A degree of spin polarisation near the Fermi level of 37.28 %, within 1.00 %, is looked for among 10 crystals that contain silicon. Candidates are calculated singly with WC in SIESTA. All structures had been relaxed beforehand, with PBE. Already available for all candidates is the mean atomic mass, as listed below.

| candidate | structure | mean atomic mass (u) |
|---|---|---|
| CoRuSiGe | Pm | 65.2 |
| Hf3Co3Si2Ge | P-62m | 93.5 |
| Zr3Co3Si2Ge | P-62m | 64.4 |
| CoRe2Si | F-43m | 114.9 |
| Mn2GaAg4Si | R-3m | 79.9 |
| VCo2Si | Heusler | 49.2 |
| ZrTaCoSi2 | I-4m2 | 77.5 |
| VNiSi | half-Heusler | 45.9 |
| Hf2CoNi3Si4 | C222 | 70.4 |
| LaMn2Si2 | I4/mmm | 61.0 |

For crystals that contain silicon, earlier results indicate that the degree of spin polarisation near the Fermi level is mostly lower when the mean atomic mass is higher. This trend was applied when selecting candidates. The search is started with Zr3Co3Si2Ge. Its degree of spin polarisation near the Fermi level is found to be 7.14 %. The value lies below the target, and a candidate with a lower mean atomic mass is taken: VNiSi (45.9 u), which gives 87.07 %. Fitting a straight line to the last two results gives a mean atomic mass of about 57.4 u. So LaMn2Si2 is next, at 61.0 u. Its result is 18.49 %. Following a straight line through the last two results, a mean atomic mass of about 56.9 u should fit. VCo2Si, with 49.2 u, is the nearest remaining and gives 37.81 %. This crystal matches the target of 37.28 % within the tolerance and is taken as the result of the search.